Finding a given transverse speed of sound among crystals of three elements

Calculations with PET-OMAD-S in UPET 0.3.1 are used, one candidate at a time, to find which of 12 crystals of three elements reaches a transverse speed of sound of 3.356 km/s, allowing 0.070 km/s. The following table lists the candidates with the mean atomic mass of each, taken as known.

```
candidate,mean atomic mass (u)
InAgAu2 (P3m1),154
RbLaSe2 (R-3m),96
HfPdSi (Pnma),104
Mg3CdTe4 (Cm),87
Mo3B2C (Amm2),54
Al2AsP (P4/mmm),40
GaPt6Pb (P4/mmm),181
Nb2SiAs (P6_3/mmc),72
AlGaS3 (R3c),39
Zn3MoN4 (Pmc2_1),44
WSn3O8 (Immm),56
GaIn2N3 (P-3m1),57
```

The choice is guided by earlier results for crystals of three elements, in which the transverse speed of sound mostly falls as the mean atomic mass rises.

The calculation for InAgAu2, the first candidate, yields a transverse speed of sound of 1.287 km/s. The value is too low, which points to a lower mean atomic mass. The next choice, Zn3MoN4 at 44 u, yields 2.907 km/s. As the result is too low, the search moves to a lower mean atomic mass and takes AlGaS3 (39 u), which comes out at 3.367 km/s. With this the result falls inside the tolerance, which identifies the crystal that was looked for.